Which of the crystals of space group P3m1 that contain iodine has the wanted elastic constant C12

We look for a crystal with an elastic constant C12 of 20.4 GPa, allowing 1.0 GPa, among 13 crystals of space group P3m1 that contain iodine. One candidate at a time is calculated with PET-OMat-S+D3(BJ) in UPET 0.3.1. The following table collects the formation energy of the candidates from earlier calculations.

| candidate | formation energy (eV/atom) |
|---|---|
| CdPbI4 | -0.8958 |
| Be2PI | -0.2496 |
| Ca2PI | -1.4980 |
| LuCuPI | -0.6511 |
| Cd2AsI | -0.2677 |
| LuCuAsI | -0.5519 |
| Be2BiI | 0.2813 |
| Zn4P2IBr | -0.3776 |
| LuCuSbI | -0.3279 |
| ZrPI | -0.9425 |
| Be2SbI | 0.0996 |
| ZnPbI4 | -0.8203 |
| LuCuBiI | -0.1837 |

To choose among the candidates, we use what earlier results for crystals of space group P3m1 that contain iodine show: a higher formation energy mostly comes with a higher elastic constant C12.

1. The first candidate is LuCuPI, with an elastic constant C12 of 61.8 GPa.
2. The value is too high. A lower formation energy should help, so ZrPI (-0.9425 eV/atom) is next. Its result is 15.4 GPa.
3. A straight line through the last two results puts the target at a formation energy of about -0.9111 eV/atom. Of the candidates left, CdPbI4 comes nearest (-0.8958 eV/atom), and it gives 11.9 GPa.
4. The rule of thumb fails for CdPbI4, whose result lies further from the target. Something besides the formation energy plays a part, and the search continues. Since the result lies below the target, we turn to a crystal with a higher formation energy. This is ZnPbI4, at -0.8203 eV/atom, and it gives 19.7 GPa.

This crystal meets the target of 20.4 GPa, and the search stops after four runs.